Among 10 crystals of two elements, I searched for one with a longitudinal speed of sound within 0.1 km/s of 4.0 km/s, calculating the candidates one at a time with HISS in the unnamed plane-wave code.

The known mean atomic mass of the candidates is as follows.

| candidate | mean atomic mass (u) |
|---|---|
| Au3N (ReO3 type) | 151.23 |
| Zn2Si (antifluorite) | 52.95 |
| MgS (wurtzite) | 28.18 |
| NiGe2 (fluorite) | 67.98 |
| TaNb (R-3m) | 136.93 |
| ScCo (CsCl type) | 51.94 |
| ScCu (CsCl type) | 54.25 |
| Pt3Re (I4/mmm) | 192.86 |
| Cd2Si (antifluorite) | 84.30 |
| Lu2C (R-3m) | 120.65 |

For crystals of two elements, earlier results indicate that a higher mean atomic mass mostly goes with a smaller value of longitudinal speed of sound, and I chose the candidates with this in mind.

The first candidate is Zn2Si, and its longitudinal speed of sound comes out as 5.1 km/s. That is too high, so I turned next to a crystal with a higher mean atomic mass: Cd2Si, whose mean atomic mass is 84.30 u. It gives 4.0 km/s. So this is the crystal that the search was meant to find, reached after two runs.